This search looks for an entropy at 298 K of 6.95 J/(K·mol of atoms), within 0.60 J/(K·mol of atoms), among 10 crystals that contain carbon, calculating one candidate at a time with PET-OMAD-S in UPET 0.3.1.

The mean nearest-neighbour distance of every candidate is known from earlier calculations:

| candidate | structure | mean nearest-neighbour distance (Å) |
|---|---|---|
| NbC | WC type | 2.2571 |
| ZrWC2 | P-6m2 | 2.2344 |
| Sc3AlC | Pm-3m | 2.4186 |
| CO2 | P4_32_12 | 1.3731 |
| Si3C5 | P-43m | 1.7326 |
| ZnCdC2O6 | R-3 | 1.4728 |
| Zr3HfC4 | Pm-3m | 2.3273 |
| ZrTi2C3 | I4/mmm | 2.1302 |
| Zr2TiC3 | I4/mmm | 2.2095 |
| Y3PbC | Pm-3m | 2.6296 |

Earlier results for crystals that contain carbon show that a larger mean nearest-neighbour distance mostly goes with a higher entropy at 298 K. This guides the choice. The search starts with ZrWC2, which gives 17.71 J/(K·mol of atoms). This is too high, so the next candidate has a smaller mean nearest-neighbour distance: Si3C5, at 1.7326 Å. It gives 7.21 J/(K·mol of atoms). That matches the target of 6.95 J/(K·mol of atoms), so this is the crystal sought. The search ends after two runs.